We look for the share of Ti replaced by Hf that brings the lattice parameter b of TiSi (Pnma) to 3.6502 Å, allowing a deviation of 0.0008 Å. Each run uses MACE-MPA-0 in MACE 0.3.16. We are restricted to runs at 0, 6.25, 12.5 and 25 %.

A first run is made at 12.5 %, and it gives 3.6449 Å. The value lies below the target, but from one run we cannot tell which way to move. A run at 6.25 % gives 3.6401 Å. A linear estimate based on the last two runs gives about 19.4 %. Running at the nearest setting, 25 %, yields 3.6504 Å. This meets the target of 3.6502 Å within the tolerance, and the search ends.